Mo (bcc) and pressure: a step-by-step search for a wanted volume per atom

In this example we want to find the pressure at which the volume per atom of Mo (bcc) comes to 15.336 Å³, within 0.020 Å³. We answer this with calculations using r2SCAN in GPAW. Only 0, 2, 4, 6 and 8 GPa are available as settings for the runs, and any answer must be chosen from among them.

We begin with a first run at 0 GPa, which gives 15.673 Å³. With a value that is too high, we can use what physics tells us to pick the next setting. In this case pressure lowers the volume per atom, which points toward 2 GPa, and that setting gives 15.559 Å³. The last two runs define a straight line that crosses the target at around 5.9 GPa. At 6 GPa, the closest setting to that, the result is 15.341 Å³. That result is close enough to the target, 15.336 Å³, and the search ends after three runs.

Before moving on, let us collect the runs we have just described in one table, keeping the order in which they were done.

```
pressure (GPa),volume per atom (Å³)
0,15.673
2,15.559
6,15.341
```